The Young's modulus as a criterion for choosing among crystals of space group P-3m1 that contain palladium

Among 11 crystals of space group P-3m1 that contain palladium, one with a Young's modulus of 125 GPa, within 7 GPa, is wanted. Calculations with PET-OMat-S in UPET 0.3.1 treat one candidate at a time.

Earlier calculations give the formation energy of every candidate. These values are collected in the following table.

| candidate | formation energy (eV/atom) |
|---|---|
| NiPd | 0.079 |
| NiPdBi2 | -0.152 |
| Co3Pd | 0.071 |
| K4PdPtC4 | -0.103 |
| TiPdTe4 | -0.487 |
| PdRu4 | 0.018 |
| PdPtTe4 | -0.386 |
| NiPd5 | 0.013 |
| Rb4PdPtC4 | -0.084 |
| Ag2Au3Pd4Sn3 | -0.259 |
| Na4PdPtC4 | -0.064 |

Earlier results for crystals of space group P-3m1 that contain palladium show that those with a higher formation energy mostly have a higher Young's modulus. This trend guides the choice of the next candidate.

Starting with Rb4PdPtC4, we obtain 40 GPa. Too low a result points to a crystal with a higher formation energy. The choice is NiPd, with 0.079 eV/atom. It yields 139 GPa. Through the two latest results we draw a straight line, which meets the target near a formation energy of 0.056 eV/atom. We take Co3Pd, with 0.071 eV/atom, and obtain 202 GPa. For Co3Pd, the value moved the wrong way. So the formation energy does not decide the matter alone. The search proceeds. The next candidate, Na4PdPtC4, has a lower formation energy of -0.064 eV/atom, since the last result was too high. It gives 59 GPa. A straight line through the last two results puts the target at a formation energy of about -0.002 eV/atom. Among the remaining candidates, NiPd5 comes nearest with 0.013 eV/atom, and it gives 126 GPa. This lies within the tolerance. This crystal is the one that was sought.